Finding the biaxial strain in the (0001) plane that gives Mn4CdS5 (R-3m) its wanted maximum atomic spin moment

Calculations with PW91 in SIESTA tell us at which biaxial strain in the (0001) plane the maximum atomic spin moment of Mn4CdS5 (R-3m) equals 4.143 μB within 0.007 μB. The crystal structures come from an earlier relaxation with PBEsol. The available runs use -0.75, 0, +0.75 and +1.5 %, and nothing lies in between.

Starting at 0 %, we find 4.195 μB. Too high, and with only one run we cannot yet choose a direction. At +1.5 %, the second run yields 4.281 μB. A straight line through the last two runs reaches the target at about −0.91 %. The nearest available setting is −0.75 %, and it gives 4.147 μB. This lies within the tolerance, so the search stops after three runs.